At what biaxial strain in the (001) plane does MgZnO2 (P4/mmm) have a static permittivity of 18.56, within 0.10? PBEsol runs in VASP are used to find out. At -0.75, 0, +0.75 and +1.5 % a run is possible, and at no other setting.

The first run, at 0 %, gives 16.10. The value falls short of the target. To find the direction, a second run is made at +0.75 %. Result: 17.00. Drawing a straight line through the last two results puts the target at about +2.05 %. The run at +1.5 %, the nearest setting, gives 18.55. That is within the tolerance of the target, so the search ends.